To find the biaxial strain in the (001) plane that brings the band gap of TaAlO4 (C2/c) to 3.40 eV within 0.01 eV, a series of PBEsol calculations was run in VASP 6.6.1. Calculations are, however, available only at 0, +0.75, +1.5 and +2.25 %, so the answer must be drawn from these settings alone.

The calculation at 0 % returns 3.21 eV. +0.75 % is taken next, because the first run, made at the outermost setting, returned a value that was too low and so left only one direction open. The value at +0.75 % is 3.27 eV. A linear estimate from the last two points places the target near +2.37 %, so the next run is at +2.25 %, the closest setting available. It gives 3.40 eV. The result lies within the tolerance, so no further runs are needed.

For reference, every run is gathered in the following table, arranged in the order in which it was made.

```
strain (%)  band gap (eV)
0                    3.21
0.75                 3.27
2.25                 3.40
```